G0W0@PBEsol calculations in VASP are used to find the pressure at which BAs (zinc blende) has a minimum direct gap of 4.096 eV, to within 0.006 eV. The calculations used structures previously relaxed with PBEsol. Runs are limited to 0, 3, 6 and 12 GPa.

Run 1 at 3 GPa yields 4.133 eV. This is too high, but one point gives no direction. Trying 0 GPa, which gives 4.100 eV. This meets the target within the tolerance, and no further runs are needed.